Finding the biaxial strain in the (001) plane that gives ZrTi2Pb3O9 (P4mm) the wanted minimum direct gap

Using B3LYP in VASP, we look for the biaxial strain in the (001) plane at which the minimum direct gap of ZrTi2Pb3O9 (P4mm) equals 3.93 eV to within 0.03 eV. Each crystal structure was first relaxed with PBE, and the calculations started from these geometries. Keep in mind that calculations are available only at 0, +0.75, +1.5 and +2.25 %, so the answer has to be one of these settings.

The first run, at +0.75 %, gives 4.39 eV. Since the result lies above the target and a single run shows no trend, we add a run at +1.5 %. It gives 4.14 eV. From the last two runs, a linear estimate gives roughly +2.13 %. The closest available choice is +2.25 %, where we find 3.94 eV. That is within the tolerance, which ends the search after three runs.